To find which of 10 crystals that contain germanium reached a minimum direct gap of 0.39 eV, within 0.08 eV, candidates were calculated singly with LDA in CP2K. The atomic positions and cells came from an earlier relaxation with r2SCAN.

For each candidate, the mean atomic mass was known beforehand:

| candidate | mean atomic mass (u) |
|---|---|
| LaGe2BiO6 (R-3m) | 59 |
| Sc2GeTe4 (I-4m2) | 96 |
| TiGeO3 (Amm2) | 34 |
| Ge2BiSbS5 (Cm) | 71 |
| Ca4GeN4 (P2_1/c) | 32 |
| Si7Ge (C2/m) | 34 |
| SiGe2 (Imma) | 58 |
| ZrSi4GeN8 (I-4) | 28 |
| Si3Ge3N8 (Pm) | 30 |
| GeSn5N8 (F-43m) | 56 |

The choice of candidates drew on a pattern seen earlier in crystals that contain germanium: where the mean atomic mass was higher, the minimum direct gap was mostly smaller.

The calculation for LaGe2BiO6, the first candidate, gave 0.96 eV. That was too high, so the next candidate had a higher mean atomic mass: Ge2BiSbS5, with 71 u. It gave 0.39 eV. This was the crystal in question, since its value lay within the tolerance of the target.